Tuning the electron affinity of BiSbSe3 (single layer) by strain along a shortest lattice vector under uniaxial stress

Target: electron affinity of BiSbSe3 (single layer) at 4.951 eV ± 0.010 eV. Variable: strain along a shortest lattice vector under uniaxial stress. Method PBE, program GPAW 26.7.0. Runs are available only at -2, -1, 0, +1 and +2 %.

Start at 0 %. Result: 5.045 eV.

Too high. One run does not show the direction, so a second run at −2 %: 4.951 eV. The result is close enough to 4.951 eV. Search ends.